### Finding a target density among crystals of space group Pnma

The task is to find which of 9 crystals of space group Pnma has a density of 7.14 g/cm³, within 0.10 g/cm³. We calculate the density for one candidate at a time with CHGNet 0.3.0 in the chgnet package.

The following table gives the known mean atomic mass for each candidate.

| candidate | mean atomic mass (u) |
|---|---|
| MnCoP | 48.3 |
| ScGaO3 | 32.5 |
| VCoSi | 46.0 |
| Ca2SiO4 | 24.6 |
| NiGe | 65.7 |
| FeP | 43.4 |
| CrAs | 63.5 |
| HfSi | 103.3 |
| Ni2Ge | 63.3 |

For crystals of space group Pnma, earlier results suggest that the mean atomic mass and the density rise together: a higher mean atomic mass mostly means a higher density. The choice of candidate follows this rule. For ScGaO3, the first crystal we try, the result is 5.20 g/cm³. The value is below the target, so we go to a higher mean atomic mass. MnCoP, with 48.3 u, gives 7.15 g/cm³. This is the one we were looking for, found after two runs.